The task: find, among 8 crystals of space group Cmcm that contain selenium, a crystal whose mean nearest-neighbour distance equals 3.07 Å to within 0.04 Å. PBEsol calculations in Quantum ESPRESSO 7.5 handle one candidate at a time.

We start from the known mean atomic mass of all candidates:

| candidate | mean atomic mass (u) |
|---|---|
| MnSeO4 | 33.0 |
| PbSe | 143.1 |
| CuSe | 71.3 |
| CsCuSe2 | 88.6 |
| VSe | 65.0 |
| Li2SeO4 | 22.4 |
| BaSe2 | 98.4 |
| RbAuSe | 120.5 |

Earlier results for crystals of space group Cmcm that contain selenium show that those with a higher mean atomic mass mostly have a larger mean nearest-neighbour distance. We use this to guide the choice. We start with CuSe, which gives 2.34 Å. The result falls short of the target. Next comes PbSe, whose mean atomic mass is higher at 143.1 u, and it yields 3.06 Å. With this the target 3.07 Å is reached, and this crystal is our answer. The search uses two runs.